# Determination of the pressure at which La4N2O3 (P-6m2) attains a given lattice parameter a

The question to be answered is at which pressure the lattice parameter a of La4N2O3 (P-6m2) reaches 7.276 Å, within 0.005 Å. It is answered by calculations with PET-OMat-S in UPET. The settings at which a calculation may be performed are restricted to 0, 1.5, 3 and 4.5 GPa.

A starting value of 7.247 Å is obtained at 3 GPa.

It is known that pressure usually shortens the lattice parameters. With the current value too low, the setting is therefore moved to 1.5 GPa, and 7.279 Å is obtained. The target of 7.276 Å is thus met within the tolerance, and the search is complete after two runs.